At what biaxial strain in the (0001) plane does Ge3Sn2 (R-3m) have a mean nearest-neighbour distance of 2.5546 Å, within 0.0008 Å? This is determined by calculation, using GFN1-xTB in tblite. Only the settings -1.6, -0.8, 0, +0.8 and +1.6 % are available for calculation.

A first calculation at 0 % yields 2.5484 Å. Because stretching a crystal usually moves its atoms apart, a value that is too low points towards +0.8 %. That setting is run next and yields 2.5517 Å. A straight line through the last two runs suggests +1.50 %. The nearest setting that can be used is +1.6 %, giving 2.5544 Å. This is within tolerance of the target, so the search ends after three runs.